## A search for a target density of states near the Fermi level of Zr3TiN2 (Amm2) by adjusting the thickness of a film with (010) faces

The question here is which thickness of a film with (010) faces brings the density of states near the Fermi level of Zr3TiN2 (Amm2) to 0.915 states/eV per atom within 0.001 states/eV per atom. It is answered with PBE calculations in VASP. The choice is limited to 3.8, 7.7, 11.5 and 15.4 Å, because runs were possible only at these settings.

We start at 11.5 Å, which gives 0.845 states/eV per atom. Too low so far, and with only one run the direction is not known. A second run at 3.8 Å gives 0.915 states/eV per atom. This is within the tolerance, so the search ended after two runs.